This exercise looks for a density of 5.6 g/cm³, within 0.4 g/cm³, among 13 crystals that contain carbon. Candidates are run one after the other with PBEsol in VASP 6.6.1.

The mean atomic mass of every candidate is already known and is listed below.

| candidate | mean atomic mass (u) |
|---|---|
| Si3GeC2 (Imm2) | 30.15 |
| Hf2CN (Fd-3m) | 95.75 |
| Lu2CoIrC2 (Pmmm) | 104.19 |
| Ti6P5C (P2/m) | 37.84 |
| Ti4CN3 (P4/mmm) | 30.69 |
| ZrNb3C2 (Cm) | 65.66 |
| Zr3HfC2N2 (Pmm2) | 63.02 |
| Ta3WC4 (R-3m) | 96.84 |
| SnC3O8 (C2) | 23.56 |
| SiSn3C6 (R3m) | 45.63 |
| RbB3C5 (Amm2) | 19.77 |
| BeSiCO (Amm2) | 16.28 |
| Si5Ge3SnC3 (Cm) | 42.75 |

For crystals that contain carbon, earlier results link a higher mean atomic mass to a higher density in most cases. The choice of candidates follows this rule.

The first candidate is SnC3O8. Its density comes out as 4.1 g/cm³.

We need a higher value and therefore a higher mean atomic mass. The next candidate, Ti6P5C (37.84 u), yields 4.4 g/cm³.

Drawing a straight line through the last two results gives a mean atomic mass of about 94.96 u for the target. Next, then, is Hf2CN (95.75 u), with 13.5 g/cm³.

A straight line through the last two results puts the target at a mean atomic mass of about 45.48 u. Of those left, SiSn3C6 comes nearest (45.63 u), and it gives 5.7 g/cm³.

This crystal meets the target of 5.6 g/cm³, and the search stops here.